The question here is at which pressure the band gap of RbCl (rock salt) reaches 4.834 eV, within 0.020 eV, and we answer it with PBE calculations in CP2K 2026.2. What we have to work with is a fixed set of settings, namely 0, 0.5, 1 and 1.5 GPa.

First we try 0 GPa. That gives 4.795 eV. An extreme setting was tried first, and its value is too low. The search therefore moves to the remaining side, starting with 1 GPa, which yields 4.983 eV. With the target bracketed by 0 GPa and 1 GPa, 0.5 GPa is the natural next setting. It gives 4.894 eV. So 0 GPa and 0.5 GPa sit next to each other in the list of settings, and the target, 4.834 eV, falls between their results, yet neither is close enough. The best we can do is 0 GPa, which gives 4.795 eV. Drawing a straight line between the two results, the target would be reached at about 0.20 GPa.